To find a change in volume per atom of −1.0 % within 0.1 % among 10 tantalum-doped crystals that contain oxygen, we calculated the candidates one at a time with r2SCAN+D3(BJ) in the unnamed plane-wave code. Earlier calculations give the distance to the site's neighbours of each candidate, listed below.

| candidate | crystal structure | defect | mean distance to neighbours (Å) |
|---|---|---|---|
| SrZrO3 | Pnma | Ta-doped, cell of 40 atoms | 2.0144 |
| CaTiO3 | Pnma | Ta-doped, cell of 40 atoms | 1.9706 |
| Mg3Nb6O11 | P-3m1 | Ta-doped, cell of 40 atoms | 2.1080 |
| Sr2TiO4 | I4/mmm | Ta-doped, cell of 63 atoms | 1.9694 |
| NbGaO4 | P2/c | Ta-doped, cell of 48 atoms | 1.9930 |
| Ba3Nb2O8 | R-3m | Ta-doped, cell of 26 atoms | 1.8478 |
| SrZrTeO6 | P312 | Ta-doped, cell of 54 atoms | 2.0025 |
| HfNb3O6 | R-3 | Ta-doped, cell of 40 atoms | 2.0133 |
| Ba2ZrO4 | I4/mmm | Ta-doped, cell of 35 atoms | 2.0174 |
| LuVO4 | I4_1/a | Ta-doped, cell of 24 atoms | 1.8623 |

Earlier results for tantalum-doped crystals that contain oxygen show that those with a larger distance to the site's neighbours mostly have a smaller change in volume per atom. This helps decide which candidate to try next.

First up is Ta-doped LuVO4. Its change in volume per atom comes out at 1.6 %. Since that is too high, we pick Ta-doped Ba2ZrO4, whose distance to the site's neighbours is larger at 2.0174 Å. Its result is −0.9 %. So this is the crystal we were looking for.